For CaMg2Sb2 (P-3m1), the elastic constant C11 depends on the pressure. We look for the setting that gives 98.9 GPa, within 2.0 GPa, using PBEsol in VASP 6.6.1. Runs can only be made at 0, 2, 4, 6 and 8 GPa.

The first run, at 0 GPa, gives 82.8 GPa. The opening run, at one extreme of the settings, fell short of the target. Because of this, only settings on one side are left. We try 4 GPa next and obtain 103.2 GPa. The target is now enclosed by the runs at 0 GPa and 4 GPa. We pick 2 GPa in between and obtain 93.8 GPa. The search ends without a match. The results for 2 GPa and 4 GPa bracket 98.9 GPa, yet neither falls within the tolerance. We keep 4 GPa as the closest, at 103.2 GPa. A linear estimate places the target near 3.1 GPa.